I looked for the biaxial strain in the plane normal to [001] at which the volume per atom of ZnSiP2 (chalcopyrite) hits 19.95 Å³ (tolerance 0.03 Å³), using PBE in the unnamed plane-wave code. Runs are only available at 0, +0.75, +1.5, +2.25 and +3 %.

The first run, at +1.5 %, gives 19.65 Å³. The value is too low, and since stretching a crystal usually gives it more volume, the next run uses +3 %. It gives 19.94 Å³. That is close enough, so the search stops after two runs.